### Targeting a given effective hole mass within crystals of four elements

Calculations with r2SCAN in GPAW were performed for one candidate at a time, to identify which of 10 crystals of four elements has an effective hole mass of 0.592 mₑ within 0.040 mₑ.

Values of the band gap from earlier calculations are collected below for all candidates.

<table>
<tr><th>candidate</th><th>band gap (eV)</th></tr>
<tr><td>Mg8TeSe3S4 (P3m1)</td><td>1.95</td></tr>
<tr><td>In2Ag2TeS3 (C2)</td><td>0.71</td></tr>
<tr><td>CaBeSeS (P3m1)</td><td>2.19</td></tr>
<tr><td>SnPb5TeSe5 (P3m1)</td><td>0.51</td></tr>
<tr><td>Be2SiGeP4 (I-4)</td><td>1.10</td></tr>
<tr><td>Sc2BeP2S (P-6m2)</td><td>0.74</td></tr>
<tr><td>LaLuSc2O6 (P-3m1)</td><td>3.55</td></tr>
<tr><td>TaSn2BiO6 (R-3)</td><td>2.21</td></tr>
<tr><td>CaY4CdSe8 (F-43m)</td><td>1.75</td></tr>
<tr><td>CsPbBrCl2 (P4/mmm)</td><td>2.07</td></tr>
</table>

Earlier results for crystals of four elements show that those with a larger band gap mostly have a larger effective hole mass. This trend guided the choice of candidates.

For LaLuSc2O6, the first candidate, the calculated effective hole mass is 2.037 mₑ. Too high. Moving to a smaller band gap, the next candidate is Be2SiGeP4 (1.10 eV), which yields 0.285 mₑ. Connecting the last two results by a straight line gives a band gap of about 1.53 eV for the target. The next candidate, CaY4CdSe8 (1.75 eV), gives 0.572 mₑ. This crystal is the one sought, and the search ends after three runs.